# Finding a target surface energy in films that contain indium

We search 8 films that contain indium for one with a surface energy of 0.527 J/m², within 0.006 J/m². Each candidate is calculated separately with PET-OMat-S in UPET 0.3.1. Earlier calculations provide the following values of mean nearest-neighbour distance for the candidates.

<table>
<tr><th>candidate</th><th>crystal structure</th><th>film</th><th>mean nearest-neighbour distance (Å)</th></tr>
<tr><td>In5SbP4(100)</td><td>I-4m2</td><td>8.5 Å</td><td>2.5924</td></tr>
<tr><td>Ga2In2AsN3(11-20)</td><td>R3m</td><td>8.9 Å</td><td>2.0504</td></tr>
<tr><td>In4AsP2N(11-20)</td><td>R3m</td><td>8.1 Å</td><td>2.4152</td></tr>
<tr><td>InCuO2(11-20)</td><td>P3m1</td><td>6.9 Å</td><td>1.9773</td></tr>
<tr><td>AlGaInSb3(11-20)</td><td>P3m1</td><td>6.6 Å</td><td>2.7167</td></tr>
<tr><td>ZnInAsTe(11-20)</td><td>R3m</td><td>4.3 Å</td><td>2.5332</td></tr>
<tr><td>AlIn2SbP2(100)</td><td>Imm2</td><td>10.5 Å</td><td>2.5254</td></tr>
<tr><td>AlGaInP3(11-20)</td><td>P3m1</td><td>4.0 Å</td><td>2.3503</td></tr>
</table>

Earlier results for films that contain indium show that a larger mean nearest-neighbour distance mostly goes with a lower surface energy. This guides the choice.

We start with In4AsP2N(11-20), which gives 0.397 J/m². That falls short. A smaller mean nearest-neighbour distance should help, so we take Ga2In2AsN3(11-20) with 2.0504 Å. It yields 0.662 J/m². Since the result is too high, the next candidate has a larger mean nearest-neighbour distance: AlGaInP3(11-20), at 2.3503 Å, giving 0.549 J/m². Across three runs, the search did not reach its goal. The data and the guiding rule place the wanted mean nearest-neighbour distance between 2.3503 Å and 2.4152 Å. There is no untried candidate in that interval. The nearest value was 0.549 J/m², for AlGaInP3(11-20).